**Setting the minimum direct gap of SiGe5N8 (F-43m) through the biaxial strain in the (111) plane**

For SiGe5N8 (F-43m), the biaxial strain in the (111) plane is sought at which the minimum direct gap equals 1.761 eV within a tolerance of 0.030 eV. The calculations use PBE in Quantum ESPRESSO. At settings other than 0, +1, +2 and +3 %, no runs could be done.

The first run, at 0 %, gives 1.915 eV. At the outermost setting the first result exceeds the target. The remaining candidates all lie on one side of it, so +2 % follows, with the result 1.586 eV. Drawing a straight line through the two most recent results gives an estimate of about +0.9 %. At the nearest available setting, +1 %, the value is 1.780 eV. The result therefore agrees with the target of 1.761 eV within the tolerance, and no further run is needed.